The strain along [010] under uniaxial stress is sought at which the uniaxial stress of GaInO3 (Cm) comes to 1.959 GPa, to within 0.500 GPa. Runs use PET-MAD-S 1.6 with UPET 0.3.1. The answer is limited to the computed settings, which are -2, -1, +1 and +2 %.

The search begins at +2 % with a result of 4.233 GPa.

The current result is too high, and more stretching needs more tensile stress. The search therefore moves to -1 %. This gives -2.390 GPa.

The last two results, joined by a straight line, point to about +1.0 %. At +1 %, the nearest setting, the result is 2.156 GPa.

The result meets the target of 1.959 GPa within the tolerance. The search is complete.